Target for this series: a lattice parameter a of 5.683 Å for AlAs (zinc blende), within 0.002 Å, by adjusting the pressure. Calculations are done with r2SCAN in GPAW 26.7.0. No settings other than 0, 0.5, 1, 1.5 and 2 GPa could be computed in this series.

At 1.5 GPa, the result was 5.647 Å. The present result is too low, and because pressure usually shortens the lattice parameters, the appropriate side of the range is clear. The next run, at 1 GPa, returned 5.659 Å. According to a linear estimate based on the last two runs, the target lies at about 0.00 GPa. The nearest possible setting is 0 GPa, and it gave 5.683 Å. The target is thus met within the tolerance, and the search concludes.